The task is to set the pressure so that the volume per atom of TiTaNb2Ru4 (Amm2) is 15.032 Å³, give or take 0.020 Å³. We use PBEsol calculations in VASP. Only the following settings are possible for the runs: 0, 2, 4 and 6 GPa.

The first result, at 6 GPa, is 14.803 Å³.

The value so far is too low. We know that pressure lowers the volume per atom. So the next run used 2 GPa. It gave 15.024 Å³.

So the target of 15.032 Å³ is met within the tolerance. It took two runs.